Finding the biaxial strain in the (100) plane that gives TaWN2 (Pmm2) a chosen in-plane stress

For TaWN2 (Pmm2), we want the biaxial strain in the (100) plane that gives an in-plane stress of -20.0 GPa within 3.0 GPa. Calculations with PBE in VASP 6.6.1 settle this. Only the settings -3, -1.5, +1.5 and +3 % are available for runs.

The first run, at +1.5 %, gives 10.1 GPa.
Our value is too high. It is known that more stretching needs more tensile stress. Following that, we try -1.5 % and obtain -11.8 GPa.
A straight line through the two latest results hits the target at about -2.6 %. The closest setting is -3 %, with a result of -25.1 GPa.
Between -3 % and -1.5 % the result crosses the target of -20.0 GPa, yet neither setting is close enough. The best we can offer is -3 %, which gives -25.1 GPa. Interpolating linearly between the two gives an estimate of about -2.4 %.